The task is to find the strain along [111] under uniaxial stress at which the volume per atom of CdSe (zinc blende) reaches 28.404 Å³, within 0.010 Å³. We answer this with OFR2 calculations in VASP. Runs are limited to 0, +0.75, +1.5 and +2.25 %, and no other setting can be chosen.

The first run, at +2.25 %, gives 28.485 Å³. So far the result is too high, and stretching a crystal usually gives it more volume. The search therefore moves to +0.75 %, on the side that corrects this, and obtains 28.328 Å³.

From a straight line through the last two points, the target should lie near +1.48 %. The nearest setting we can use is +1.5 %, and it gives 28.407 Å³. This meets the target within the tolerance, and the search is complete after three runs.